This section describes how I searched 8 crystals that contain arsenic for a Debye temperature of 298.0 K (within 5.0 K), computing the Debye temperature for each candidate in turn with GFN1-xTB in tblite.

Each candidate's mean atomic mass is known in advance, as shown in the table below.

| candidate | structure | mean atomic mass (u) |
|---|---|---|
| AlGa4As3P2 | Cm | 59 |
| Ga4AsP3 | P-43m | 56 |
| In6SbAsP4 | Cm | 84 |
| Al2GaAs3 | P3m1 | 58 |
| Ga3BAs4 | P-43m | 65 |
| Al4AsP3 | P-43m | 34 |
| Al2Ga4As5P | C222 | 62 |
| B4AsP3 | P-43m | 26 |

For crystals that contain arsenic, earlier calculations show that the Debye temperature mostly falls as the mean atomic mass rises: a higher mean atomic mass usually comes with a lower Debye temperature. This guided my choice.

The Debye temperature of Al2GaAs3, the first candidate, is 304.0 K.

Since the result exceeds the target, the next candidate has a higher mean atomic mass. I took AlGa4As3P2 (59 u) and obtained 321.3 K.

This does not follow the rule of thumb: AlGa4As3P2 lies further from the target. The mean atomic mass alone therefore does not decide the result, and I continued. To bring the result down, I turned to Al2Ga4As5P, which has a higher mean atomic mass of 62 u. Its result is 305.8 K.

Because this is too high, I picked Ga3BAs4 next, with a higher mean atomic mass (65 u). The calculation yields 300.8 K.

With this result, the crystal meets the target value 298.0 K, and no further candidates were needed.